The aim is to find which of 9 crystals that contain hafnium has a band gap of 3.43 eV, within 0.10 eV. The band gap is calculated with LDA in VASP 6.6.1, one candidate at a time. Before the calculations, each structure was relaxed with r2SCAN.

Known values of the mean atomic mass for the candidates:

| candidate | structure | mean atomic mass (u) |
|---|---|---|
| HfMoN2 | P3m1 | 76 |
| HfSi3O8 | P2/m | 33 |
| KScHf2O6 | Amm2 | 54 |
| Hf4Ni7Ge6 | Im-3m | 92 |
| HfZnBi | P4/mmm | 151 |
| HfTi3Si3Ge | Pm | 60 |
| BaHfTi2O7 | Imma | 48 |
| Sr2HfSiO6 | Fm-3m | 48 |
| Zr3HfO8 | P1 | 48 |

In crystals that contain hafnium, earlier results link a higher mean atomic mass mostly to a smaller band gap. This trend guides which candidate comes next. The band gap of Zr3HfO8, the first candidate, comes out as 3.59 eV. The result is too high. Next is HfTi3Si3Ge, whose mean atomic mass is higher (60 u), giving 0.00 eV. The result is too low. Next is KScHf2O6, whose mean atomic mass is lower (54 u), giving 3.38 eV. This is within tolerance of the target, 3.43 eV, so this crystal is the one sought. The search took three runs.